From 14 cadmium-doped crystals, a crystal is to be identified whose substitution energy is 1.46 eV, within 0.10 eV. The substitution energy is obtained one candidate at a time from PET-MAD-S 1.6 calculations in UPET.

Earlier calculations provide the change in volume per atom for every candidate, as shown below.

\begin{tabular}{lrrr}
\hline
candidate & crystal structure & defect & change in volume (\%) \\
\hline
MgZnO2 & Cm & Cd-doped, cell of 24 atoms & 2.72 \\
Ga3AsP2 & Cmc2\_1 & Cd-doped, cell of 24 atoms & 1.92 \\
Ba2AlSbO6 & Fm-3m & Cd-doped, cell of 40 atoms & 4.27 \\
AlGa2SbAs2 & P3m1 & Cd-doped, cell of 24 atoms & 1.36 \\
CaHgBi & half-Heusler & Cd-doped, cell of 24 atoms & 0.33 \\
Ti4O5 & I4/m & Cd-doped, cell of 36 atoms & 2.32 \\
In3SbAs2 & Cm & Cd-doped, cell of 24 atoms & -0.48 \\
InPt5P & P4/mmm & Cd-doped, cell of 28 atoms & -0.05 \\
Ti4C3 & R-3m & Cd-doped, cell of 28 atoms & 1.43 \\
GaAlSb2 & R3m & Cd-doped, cell of 28 atoms & 1.09 \\
ZnSnAsP & Pmm2 & Cd-doped, cell of 32 atoms & 1.43 \\
LiZrSiP & P4/nmm & Cd-doped, cell of 32 atoms & 1.53 \\
Hf6NiSb2 & P-62m & Cd-doped, cell of 27 atoms & -0.05 \\
InI & Cmcm & Cd-doped, cell of 28 atoms & -1.97 \\
\hline
\end{tabular}

Among cadmium-doped crystals, a larger change in volume per atom has in earlier results mostly gone with a higher substitution energy, and the search is guided accordingly. For Cd-doped InI, the first candidate, the calculation gives 0.69 eV. The result lies below the target. The next choice is therefore Cd-doped In3SbAs2, whose change in volume per atom of -0.48 % is larger. Its result is 0.64 eV. Against the rule of thumb, the result for Cd-doped In3SbAs2 lies further from the target. Evidently the change in volume per atom does not account for everything, and the search goes on. Since the value is too low, a candidate with a larger change in volume per atom is chosen, namely Cd-doped CaHgBi (0.33 %). The calculation gives 0.12 eV. The value for Cd-doped CaHgBi departs from the target, contrary to expectation from the change in volume per atom. Other factors evidently play a part. The search proceeds. To raise the result, the search moves to a larger change in volume per atom: Cd-doped LiZrSiP, with 1.53 %, gives 1.46 eV. The result matches the target of 1.46 eV within the tolerance, so this crystal is the one looked for, found after four runs.